For Na3SbS4 (I-43m), find the pressure that gives an effective hole mass of 0.955 mₑ, within 0.004 mₑ. Method r2SCAN, program GPAW 26.7.0. Choice of setting is restricted to 0, 0.5, 1 and 2 GPa.

Start at 0 GPa, giving 1.002 mₑ.

Since the first run already sat at an end of the range and came out too high, the search can only move the other way. 0.5 GPa gives 0.976 mₑ.

The last two points, joined by a straight line, give about 0.90 GPa. Closest available is 1 GPa, giving 0.953 mₑ.

This lies within tolerance. No further runs are needed.